Mean nearest-neighbour distance across crystals of 5 elements: looking for a match to the target

This entry follows a search among 12 crystals of 5 elements for a mean nearest-neighbour distance of 2.676 Å, to within 0.020 Å. Each candidate was calculated in turn with PET-OMat-S in UPET.

The table below gives the mean atomic mass of each candidate, which is known beforehand.

```
candidate              mean atomic mass (u)
ZrTa2Nb2WN6 (P-6)                     75.57
AlGaIn2As3P (Pm)                      72.76
NiPdPt2Ir4Si8 (Cm)                    96.80
AlGaIn2AsN3 (Cm)                      55.41
Hf2CoNi2PtSi4 (Cm)                    84.07
CdSn2Pb3Te3Se3 (Amm2)                132.60
Mg2ZnCd2Se2S3 (Cm)                    59.29
Cd2HgTeSeS (C2)                      110.67
CdAg2SnTe2Se2 (Ama2)                 107.50
Al6Co2NiCuPt2 (Pmm2)                  66.01
NaAgBi2P4Se12 (P1)                    81.02
LiFe3Co3SiGe3 (R3m)                   54.30
```

For crystals of 5 elements, previous calculations suggest a simple rule: where the mean atomic mass is higher, the mean nearest-neighbour distance is mostly larger. The next candidate is picked accordingly.

1. First in line is CdSn2Pb3Te3Se3. Its mean nearest-neighbour distance is 3.007 Å.
2. The result lies above the target. We therefore moved to a lower mean atomic mass and tried NiPdPt2Ir4Si8 (96.80 u), which gives 2.402 Å.
3. A linear estimate from the last two results points to a mean atomic mass near 113.01 u. The closest remaining candidate is Cd2HgTeSeS, at 110.67 u, which yields 2.673 Å.

So this is the crystal we were after, and no further candidates need checking.